Finding a crystal with a chosen ionisation energy among films with (110) faces

Which of 14 films with (110) faces has an ionisation energy of 4.462 eV, within 0.090 eV? To find out, the ionisation energy was calculated for one candidate after another with PBE in VASP. The mean nearest-neighbour distance of each candidate is already known from earlier calculations and is listed in the table below.

| candidate | crystal structure | film | mean nearest-neighbour distance (Å) |
|---|---|---|---|
| CdSiAs2(110) | I-42d | 6.3 Å | 2.42 |
| SnS(110) | Pnma | 7.6 Å | 2.59 |
| NaAlAsI(110) | Fmmm | 5.9 Å | 2.62 |
| Mg2SO(110) | P4/mmm | 9.7 Å | 2.24 |
| Li2Se(110) | antifluorite | 17.0 Å | 2.57 |
| B3AsP2(110) | – | 10 Å, As at the surface | 1.94 |
| LaNO4(110) | I4_1/amd | 7.5 Å | 1.57 |
| Na3Sb(110) | Fm-3m | 5.3 Å | 3.10 |
| Sc2Si2O7(110) | C2/m | 15.4 Å | 1.72 |
| Zn2NiO3(110) | – | 10 Å, Ni at the surface | 1.93 |
| Na2BrF(110) | P4/mmm | 11.2 Å | 2.54 |
| InCuTe2(110) | I-42d | 6.7 Å | 2.61 |
| LiCl(110) | rock salt | 14.6 Å | 2.45 |
| ZnO(110) | zinc blende | 11.5 Å | 1.96 |

Among films with (110) faces, previous results show that the ionisation energy is mostly lower where the mean nearest-neighbour distance is larger, so the choice was guided by the mean nearest-neighbour distance.

For the first candidate, Zn2NiO3(110), the ionisation energy is 5.134 eV. The value is above the target, so the next candidate has a larger mean nearest-neighbour distance. This is Mg2SO(110) (2.24 Å), which gives 5.561 eV. Contrary to the rule of thumb, Mg2SO(110) is further from the target, so other factors besides the mean nearest-neighbour distance must play a part. The search continues. Since the result is too high, I moved to NaAlAsI(110), whose mean nearest-neighbour distance is larger at 2.62 Å, and this gives 4.429 eV. The result is within the tolerance of the target, which means this is the crystal being looked for. The search took three runs.